**Searching films with (101) faces for a set work function**

Among 12 films with (101) faces, the aim was a work function of 5.4 eV to within 0.1 eV. Each candidate was calculated in turn with PBE in the unnamed plane-wave code.

Earlier calculations had given the mean nearest-neighbour distance for every candidate, as listed below.

\begin{tabular}{lrrr}
\hline
candidate & crystal structure & film & mean nearest-neighbour distance (Å) \\
\hline
TiV4Si3(101) & I4/mcm & 10.6 Å & 2.4628 \\
Pt2Si(101) & I4/mmm & 9.9 Å & 2.4190 \\
Na2Zn(101) & I4/mcm & 11.2 Å & 2.9278 \\
Cu3SeO2(101) & – & 8 Å, Se at the surface & 1.9895 \\
FeNi(101) & – & 10 Å, Fe at the surface & 2.4832 \\
Zr2Al(101) & I4/mcm & 12.7 Å & 2.8241 \\
NaBi(101) & P4/mmm & 14.1 Å & 3.3057 \\
Fe3Ni5Ru2(101) & – & 10 Å, Ru at the surface & 2.5087 \\
CuO(101) & P4\_2/mmc & 12.8 Å & 1.9073 \\
KFe2As2(101) & I4/mmm & 3.6 Å & 2.5364 \\
PtRh(101) & P4/mmm & 11.3 Å & 2.7316 \\
Ba2YCu3O6(101) & P4/mmm & 11.1 Å & 2.0296 \\
\hline
\end{tabular}

The choice was guided by earlier results for films with (101) faces: a larger mean nearest-neighbour distance mostly went with a smaller work function.

The work function of Fe3Ni5Ru2(101), the first candidate, was 5.2 eV. This was too low, so the next candidate had a smaller mean nearest-neighbour distance: Pt2Si(101), at 2.4190 Å. It gave 4.9 eV. The step to Pt2Si(101) led away from the target, against expectation, so the mean nearest-neighbour distance did not tell the whole story. The search continued. Since the result was too low, we chose Ba2YCu3O6(101), with a smaller mean nearest-neighbour distance of 2.0296 Å. It gave 3.7 eV. For Ba2YCu3O6(101), the value went the wrong way, which showed that the mean nearest-neighbour distance was not the only factor. We carried on. To bring the value up, we picked CuO(101), with a smaller mean nearest-neighbour distance of 1.9073 Å, and obtained 5.4 eV. It met the target of 5.4 eV, so no further crystals were examined.